### A search among crystals that contain indium for a given minimum direct gap

The task is to identify which of 12 crystals that contain indium has a minimum direct gap within 0.100 eV of 3.690 eV, calculating the minimum direct gap with rSCAN in GPAW for one candidate at a time. Before the property calculations, each structure was relaxed with PBEsol. Already available is the mean atomic mass of every candidate, as shown below.

| candidate | structure | mean atomic mass (u) |
|---|---|---|
| CsInSe2 | I4/mcm | 101 |
| ScInO3 | R32 | 42 |
| AlGaIn2O6 | Cm | 42 |
| Sc2GaInO6 | R3 | 37 |
| In2AsP | P-4m2 | 84 |
| AlGaInN3 | P3m1 | 42 |
| Ga3InP4 | P-4m2 | 56 |
| AlInSbP | Pmm2 | 74 |
| GaInN2 | P3m1 | 53 |
| GaInP2 | R3m | 62 |
| GaInO3 | R-3 | 47 |
| InGaZnO4 | R3m | 45 |

For crystals that contain indium, earlier results indicate that the minimum direct gap is mostly smaller where the mean atomic mass is higher. The choice of candidates follows this trend.

The first candidate is GaInP2, with a minimum direct gap of 1.124 eV.

Since the value is below the target, the next candidate has a lower mean atomic mass: Sc2GaInO6 at 37 u, giving 4.077 eV.

Too high. Next is InGaZnO4, whose mean atomic mass is higher at 45 u. Result: 1.729 eV.

That is too low, so a crystal with a lower mean atomic mass comes next: ScInO3, with a mean atomic mass of 42 u. It gives 3.730 eV.

With this result the crystal in question is found, after four runs.